The in-plane stress of WMo3Te5Se3 (Pm) is to be brought to 2.76 GPa, within 0.50 GPa, by varying the biaxial strain in the (001) plane. Each run is an r2SCAN+D3(BJ) calculation in VASP. Runs are possible only at the following settings: -3, -1.5, +1.5 and +3 %.

The search starts at -1.5 %, which gives -2.78 GPa. So far the value is too low, and more stretching needs more tensile stress. Hence the next run uses +3 %. Result: 4.62 GPa. Drawing a straight line through the last two results puts the target near +1.9 %. The run at +1.5 %, the nearest setting, gives 2.48 GPa. That is within the tolerance. The search stops here, after three runs.